We look for a crystal with a volume per atom of 15.07 Å³, give or take 0.20 Å³, among 14 crystals that contain oxygen. The calculations use MACE-MPA-0 in MACE 0.3.16 and are done for one candidate at a time. To guide the search, we use the mean atomic mass of each candidate, which is already available:

| candidate | mean atomic mass (u) |
|---|---|
| Zr2HfTiO8 (P2/m) | 45 |
| K2BiSbO6 (R3) | 50 |
| ScNbGe2O8 (I-4) | 34 |
| BaTi2PbO6 (Pm) | 54 |
| Li2MnSiO4 (I-42m) | 20 |
| ZnCd3Hg2O6 (Cm) | 75 |
| Ta3SnO6 (P6_3/mcm) | 76 |
| Ba2TiTaO6 (Fm-3m) | 60 |
| Sc2TiAlO6 (P4/mmm) | 26 |
| BaSrZrSnO6 (P4/nmm) | 53 |
| LuScAl2O6 (R3) | 37 |
| ScIn3O6 (Pc) | 49 |
| Ti2AlBiO6 (P4/mmm) | 43 |
| K2Si4O9 (P-1) | 22 |

Earlier calculations on crystals that contain oxygen show that the volume per atom mostly increases with the mean atomic mass. This rule, which we apply only to crystals that contain oxygen, guides the choice.

1. A calculation for ScIn3O6 comes first and yields 12.50 Å³.
2. Too low. We therefore choose ZnCd3Hg2O6, whose mean atomic mass is higher (75 u), and find 14.99 Å³.

This is within the tolerance: ZnCd3Hg2O6 gives 14.99 Å³, and we stop after two runs.